For Ga5AsP4 (R3m), the task is to find the strain along [1-100] under uniaxial stress at which the mean nearest-neighbour distance comes to 2.3630 Å, give or take 0.0002 Å. The runs were done with PBEsol in the unnamed plane-wave code. One thing to be aware of is that the setting cannot be varied freely. Runs are possible at -1.6, -0.8, 0, +0.8 and +1.6 % and at no other values.

At +0.8 %, the starting point, the result is 2.3625 Å.

The current result is too low, and stretching a crystal usually moves its atoms apart. Putting those two together, the next setting to try was +1.6 %. It gave 2.3634 Å. Neither +0.8 % nor +1.6 % gives a value within the tolerance, although the target of 2.3630 Å lies between their results and they are adjacent settings. The closest is +1.6 %, with 2.3634 Å. A linear estimate places the target at about +1.24 %.